The question addressed by these PBE calculations in Quantum ESPRESSO is at which thickness of a film with (11-20) faces the surface energy of VMoN2 (P-6m2) equals 2.475 J/m², within a tolerance of 0.007 J/m². Only the settings 4.2, 5.6, 7.1 and 8.5 Å were available for the runs.

The search begins at 4.2 Å, with a result of 2.613 J/m². The opening run sat at one end of the available settings, and the value it produced was too high. The remaining candidates all lie on one side, so 7.1 Å comes next. Its result is 2.514 J/m². The direction was correct, but the step fell short. Continuing to 8.5 Å gives 2.476 J/m². The result lies within the tolerance, and the search is complete after three runs.